We look for a crystal with a minimum direct gap of 5.1 eV within 0.2 eV among 8 crystals that contain fluorine. Each candidate gets its own PBE calculation in GPAW 26.7.0.

Each candidate comes with a known mean atomic mass, listed below.

| candidate | mean atomic mass (u) |
|---|---|
| Rb2BrF (P4/mbm) | 67 |
| GaCuAsF (I2_12_12_1) | 57 |
| CaBPF10 (P-62m) | 21 |
| SbF3 (Fm-3m) | 45 |
| KAlF4 (I-4m2) | 24 |
| SrPdF4 (I4/mcm) | 45 |
| Ba3Mg2CdB3O9F3 (R3) | 38 |
| Tl12Br8NF (P4/m) | 142 |

To choose candidates, we use a trend from earlier results: among crystals that contain fluorine, a higher mean atomic mass mostly comes with a smaller minimum direct gap.

The search begins with KAlF4 and obtains 6.4 eV. Since the value is too high, we choose SbF3, with a higher mean atomic mass of 45 u, and obtain 3.4 eV. A straight line through the last two results places the target at a mean atomic mass of about 33 u. Among the remaining candidates, Ba3Mg2CdB3O9F3 comes nearest, with 38 u, and gives 3.6 eV. The search uses three runs in total. Its results and its guiding rule narrow the mean atomic mass down to the range between 24 u and 38 u. The list of untried candidates contains nothing in that range, so we end the search with KAlF4 as the closest case, at 6.4 eV.